The aim is a Debye temperature of 329 K (within 4 K) among 12 crystals of space group Pm. SevenNet-0 calculations in SevenNet 0.13.0 treat one candidate at a time.

Earlier calculations give the mean nearest-neighbour distance of each candidate, as listed below.

```
candidate      mean nearest-neighbour distance (Å)
HfCo2PdSi4                                  2.3766
MnZnCo2F8                                   2.0666
Al4NiPtIr2                                  2.5363
Al2Ga2SbP3                                  2.4034
Pt2Ru2Si3Ge                                 2.4555
Hf5GeN8                                     2.0071
CoPt2RuSi4                                  2.4004
Cd2SeSO8                                    1.7000
ScBiSb2Te3Se3                               2.8267
NiPtSiGe                                    2.3933
Hf2GeN4                                     1.9591
HfSi5N8                                     1.7612
```

Within crystals of space group Pm, previous results link a larger mean nearest-neighbour distance mostly to a lower Debye temperature. The next candidate is chosen with this in mind.

1. The first candidate, MnZnCo2F8, gives a Debye temperature of 354 K.
2. Since the value is too high, HfCo2PdSi4 is tried next, having a larger mean nearest-neighbour distance of 2.3766 Å. It yields 333 K.

The result matches the target of 329 K, so this crystal is the one sought.